At what strain along [001] under uniaxial stress does Cd2CuAuPb2 (F222) have a density of 10.85 g/cm³, to within 0.01 g/cm³? I find out with calculations in Quantum ESPRESSO, using PBE. I can only run calculations at the following settings: -3, -1.5, 0, +1.5 and +3 %.

The run at 0 % comes first and gives 10.76 g/cm³.

So far the result is too low. It is known that stretching a crystal usually lowers its density. This points me to -1.5 %, and that run gives 10.81 g/cm³.

A linear estimate from the last two runs puts the target near -2.7 %. I run at -3 %, the closest available setting, and get 10.85 g/cm³.

With this value inside the tolerance, the search is complete after three runs.